Among 12 films that contain tungsten, one with a surface energy of 0.634 J/m² is sought. The tolerance is 0.060 J/m². Candidates are calculated one after the other with PET-MAD-S 1.6 in UPET 0.3.1. For each candidate, the mean nearest-neighbour distance is known from previous calculations. The table collects these values.

```
candidate      crystal structure    film  mean nearest-neighbour distance (Å)
TaWN2(100)                  Imm2   4.4 Å                                2.101
CuPt2W(110)               P4/mmm   3.9 Å                                2.595
NbW(010)                    Cmmm  11.4 Å                                2.739
ZrWN2O2(010)                  Pc  15.3 Å                                1.921
WMoSi3Ge(110)               P4mm   9.1 Å                                2.541
HfWO4(001)                  P2_1  10.4 Å                                1.999
NbW2(100)                 I4/mmm   6.4 Å                                2.627
WMo3Si8(010)                Immm  11.7 Å                                2.543
IrW(100)                    Pmma  11.1 Å                                2.673
W3Si5Ge(010)                Imm2  19.5 Å                                2.569
WSiGe(010)                  Cmcm   4.0 Å                                2.468
WMoSi4(100)               P4/nmm   6.4 Å                                2.533
```

Earlier results cover films that contain tungsten. In them, a higher surface energy usually accompanies a larger mean nearest-neighbour distance. That trend guides which candidate comes next.

A first calculation for WMo3Si8(010) gives 2.104 J/m².

This lies above the target. The search moves to a smaller mean nearest-neighbour distance. The candidate is TaWN2(100) (2.101 Å), and it gives 2.600 J/m².

With TaWN2(100), the result drifted away from the target. So the mean nearest-neighbour distance is only a rough guide. The search goes on. Being too high, the value points to a smaller mean nearest-neighbour distance. Accordingly, ZrWN2O2(010) (1.921 Å) is calculated next, giving 0.604 J/m².

This is the crystal sought. The search is complete.